Finding the biaxial strain in the (0001) plane at which Al2GaN3 (P3m1) has a given density

We want the density of Al2GaN3 (P3m1) to be 4.227 g/cm³, within 0.006 g/cm³. The question is which biaxial strain in the (0001) plane gives this. Calculations with PET-MAD-S 1.6 in UPET 0.3.1 answer it. The allowed settings are -0.5, 0, +0.5 and +1 %. We cannot run a calculation at any other setting.

The first run is at 0 %. It gives 4.271 g/cm³. The value so far is too high. We know that stretching a crystal usually lowers its density. So the next setting is +1 %, on the side this points to. It gives 4.209 g/cm³.

A straight line through the last two runs reaches the target at about +0.71 %. The nearest setting available is +0.5 %. It gives 4.240 g/cm³. The answer is that no available setting works. The target 4.227 g/cm³ lies between the results of the neighbours +0.5 % and +1 %, and both are outside the tolerance. The closest is +0.5 %, giving 4.240 g/cm³. A straight line through the two results reaches the target near +0.71 %.